### Band gap across crystals of 5 elements

The question is which of 13 crystals of 5 elements has a band gap of 4.18 eV, within 0.10 eV. I calculated the band gap for one candidate at a time, with PBE in VASP.

From earlier calculations we have the mean nearest-neighbour distance for each candidate:

| candidate | structure | mean nearest-neighbour distance (Å) |
|---|---|---|
| MgZnCdS2O | Cmc2_1 | 2.246 |
| BaSrCrBiS6 | F-43m | 2.608 |
| NaLiTiCoO4 | Cm | 2.044 |
| CaHfTiPbO6 | P-42c | 2.114 |
| Mg2ZnCdSn4O12 | Pm | 2.067 |
| LiTaAlBiO6 | P4mm | 2.009 |
| BaLiLaHf3O9 | P3m1 | 2.129 |
| RbZn2BBr2O3 | R32 | 1.979 |
| LaYTaNbO8 | P2 | 1.999 |
| Al2In2SbAs2P | C2 | 2.505 |
| Y3Al3InSbN8 | Pm | 2.005 |
| NaLiMgC2O6 | R3 | 1.518 |
| SrHfTiSnO6 | F-43m | 2.157 |

For crystals of 5 elements, earlier results link the two properties in opposite directions. Those with a larger mean nearest-neighbour distance mostly have a smaller band gap. I picked candidates on that basis. RbZn2BBr2O3 came first. Its band gap is 3.62 eV. The value is too low. Next came NaLiMgC2O6, with a smaller mean nearest-neighbour distance of 1.518 Å. That gives 4.22 eV. So NaLiMgC2O6 fits, with a result of 4.22 eV. I needed two runs to get there.